Calculations with PBE in VASP were run to find the share of Zr replaced by Ti that brought the mean nearest-neighbour distance of ZrN (rock salt) to 2.127 Å within 0.008 Å. The calculations could be set up at 0, 33.3, 66.7 and 100 % and at no other settings.

Run one was done at 66.7 % and gave 2.143 Å. The first value was above the target. A probe at 100 % was made next and yielded 2.124 Å. That value lay within the tolerance, and the search was closed.